Question: what pressure gives Zr2HfTaSi4 (Pmmm) a lattice parameter a of 3.769 Å, within 0.002 Å? The runs below use PBEsol as implemented in VASP 6.6.1. The settings I can compute are limited to 0, 1.5, 3 and 4.5 GPa.

I start at 4.5 GPa and obtain 3.754 Å. Result so far: too low. It is known that pressure usually shortens the lattice parameters, which points to 3 GPa. That run gives 3.765 Å. Right direction, but too short a step. I continue to 0 GPa and get 3.788 Å. The target lies between the results at 0 GPa and 3 GPa, so I run 1.5 GPa, between them. It gives 3.776 Å. I stop here without a hit. The target, 3.769 Å, falls between the results for the adjacent settings 1.5 GPa and 3 GPa, and neither result is close enough. I record 3 GPa as the closest, with 3.765 Å, and a linear estimate of about 2.5 GPa for the point where 3.769 Å would be reached.